Which of 9 crystals that contain indium has a formation energy of -0.17 eV/atom, within 0.01 eV/atom? We calculate the formation energy with PBEsol+D3(BJ) in GPAW 26.7.0, one candidate at a time. Below we list the mean atomic mass of the candidates, known beforehand.

```
candidate,mean atomic mass (u)
GaInAs2 (P3m1),83.60
Al2GaIn3As3P3 (Cm),65.49
Ga2InAs3 (P3m1),79.84
Ga2InSb3 (P3m1),103.26
InBP2 (R3m),46.89
AlInP2 (P-4m2),50.94
NaInCl4 (R-3m),46.60
Ga2InP3 (P3m1),57.86
Ga2InN3 (P3m1),49.38
```

Among crystals that contain indium, a higher mean atomic mass mostly goes with a higher formation energy, according to earlier results. This guides our next pick.

We begin the search with Ga2InSb3 and obtain -0.03 eV/atom. We need a lower value, so we choose GaInAs2, with a lower mean atomic mass of 83.60 u. Its result is -0.17 eV/atom. That value matches the target, -0.17 eV/atom, and the search ends after two runs.